Which of 11 crystals that contain silicon has a bulk modulus of 216 GPa, within 6 GPa? We calculate the bulk modulus for one candidate at a time, using CHGNet 0.3.0 in the chgnet package.

Below is the volume per atom of each candidate. These numbers are from earlier calculations.

| candidate | volume per atom (Å³) |
|---|---|
| NbSi2 (P6_222) | 14.758 |
| Si3N4 (I-43d) | 9.751 |
| Si3GeC4 (P-43m) | 10.847 |
| PtSi2 (Pnnm) | 16.172 |
| NiSi (P4/mmm) | 11.141 |
| Si3N4 (P6_3/m) | 10.649 |
| ZnSiN2 (P3m1) | 10.793 |
| FeSi (P2_13) | 10.940 |
| Si2Sn (P3m1) | 25.233 |
| Hf2WSiO8 (P2) | 11.197 |
| SiO2 (P3_221) | 13.823 |

I used a trend from earlier results for crystals that contain silicon. In these, a larger volume per atom mostly comes with a lower bulk modulus. We start with PtSi2. The result is 160 GPa. This is too low. So we pick a crystal with a smaller volume per atom: NiSi, with 11.141 Å³. It gives 173 GPa. The result is below the target. The next candidate should have a smaller volume per atom. We choose Si3N4 (I-43d), at 9.751 Å³. It gives 223 GPa. A linear estimate from the last two results gives a volume per atom of about 9.946 Å³. Si3N4 (P6_3/m) is the closest of the remaining candidates, with 10.649 Å³. It gives 192 GPa. After four runs, the search did not find the wanted crystal. Its volume per atom should lie between 9.751 Å³ and 10.649 Å³, given the search rule and the results so far. We have no untried candidate with a volume per atom in that range. Of the crystals we tried, Si3N4 (I-43d) came closest, with 223 GPa.